To find which of 10 crystals of space group Cm that contain phosphorus came to a band gap of 1.3 eV, within 0.1 eV, candidates were calculated singly in the unnamed plane-wave code with PBEsol.

The formation energy of each candidate, known from earlier calculations, was as follows.

```
candidate,formation energy (eV/atom)
GeSnAsP,-0.011
Ga2In2Sb2AsP,-0.105
Al2Ga2SbAs2P,-0.294
GaBP2,-0.296
GaInB6P4N4,-0.130
Al5In3P8,-0.428
B3SbAsP,0.016
AlGaInAsP2,-0.343
AlGa2In2P5,-0.348
Ga6PN5,-0.050
```

Among crystals of space group Cm that contain phosphorus, a higher formation energy had mostly gone with a smaller band gap in earlier results. The choice was guided by this.

For the first candidate, GeSnAsP, the result was 0.0 eV.

A candidate with a lower formation energy was needed because the result was too low. Al5In3P8, with −0.428 eV/atom, gave 1.4 eV.

The result for Al5In3P8, 1.4 eV, met the target, so no further candidates were calculated.